**Finding the strain along [100] under uniaxial stress that sets the uniaxial stress of Ba2LaNbO6 (C2/m)**

Which strain along [100] under uniaxial stress brings the uniaxial stress of Ba2LaNbO6 (C2/m) to 2.895 GPa? We accept results within 0.300 GPa. Each run is done with the unnamed code at the r2SCAN level. The list of possible settings is fixed: -2, -1, +1 and +2 %. Runs at other settings are not possible.

The search begins at -2 %, with a result of -3.264 GPa.

The last result is too low. The relevant physics is that more stretching needs more tensile stress. -1 % lies on the side this suggests. Its result is -1.592 GPa.

Drawing a straight line through the last two results gives about +1.7 %. The next run is at +2 %, the nearest option. The result is 2.985 GPa.

This value is close enough to the target of 2.895 GPa. The search took three runs.